For 15 crystals of space group I-4, the volume per atom is computed candidate by candidate with PBEsol in VASP until one reaches 13.044 Å³ within 0.600 Å³. The mean atomic mass of each candidate is known beforehand and listed below.

```
candidate   mean atomic mass (u)
Sr2WMoO8                    48.6
AlGaIn2N4                   47.8
Be2GeSnP4                   41.7
SrCaSnPbO6                  55.0
Ga4InN5                     46.4
TlFeAg2S4                   75.5
ZrSi5N8                     24.6
Ti2SiGeO8                   27.0
CdCu2GeS4                   55.0
ZrHf2SiO8                   50.4
Sc2CuAgS4                   48.7
BiAsO4                      58.0
ZnCu2GeTe4                  96.9
GaInSb2N4                   60.5
GaIn4Sb5                   113.8
```

For crystals of space group I-4, a larger volume per atom is mostly found together with a higher mean atomic mass, according to earlier results. Candidates are chosen accordingly.

Starting with ZnCu2GeTe4, the volume per atom is 26.622 Å³. Since the result is too high, the next candidate has a lower mean atomic mass. ZrHf2SiO8, with 50.4 u, gives 10.450 Å³. Assuming a straight line through the last two results, the target lies at a mean atomic mass of about 57.9 u. BiAsO4 (58.0 u) is closest and yields 23.680 Å³. The next candidate, SrCaSnPbO6, has a lower mean atomic mass of 55.0 u, chosen because the last result was too high. Its result is 13.621 Å³. As this result lies within tolerance of the target value, this crystal is the one sought.